We screen 9 crystals of space group P3m1 for an elastic constant C11 of 107.96 GPa, allowing 10.00 GPa, with sequential r2SCAN+rVV10 calculations in the unnamed plane-wave code. We list the volume per atom of all candidates, taken from earlier calculations, in the table below.

```
candidate,volume per atom (Å³)
Al4Se3S,24.21
GaInP2,22.74
PtSO,14.16
Pb3TeSeS,29.62
YGaInN3,12.11
PbCl2,30.29
PbI2,42.40
Ga3InTeSe3,27.21
PbBr2,35.12
```

The choice of candidates follows a trend seen in earlier results for crystals of space group P3m1. In these, a larger volume per atom usually comes with a lower elastic constant C11.

The first candidate is Ga3InTeSe3, whose elastic constant C11 comes out at 86.60 GPa. The result lies below the target, which points to Al4Se3S with its smaller volume per atom of 24.21 Å³. It yields 104.66 GPa. This crystal fulfils the criterion, which concludes the search.